For W3MoSi8 (P2/m), the question was at which strain along [001] under uniaxial stress its volume per atom would equal 13.506 Å³, to within 0.010 Å³. Runs with PBEsol in VASP 6.6.1 were made to answer it. Runs could be performed only at 0, +0.8, +1.6 and +2.4 %.

The search began at 0 %, which gave 13.359 Å³.

The result up to this point had been too low. As stretching a crystal usually gives it more volume, +1.6 % lay on the side that should correct this, and it gave 13.510 Å³. This was within the tolerance, and the search ended there.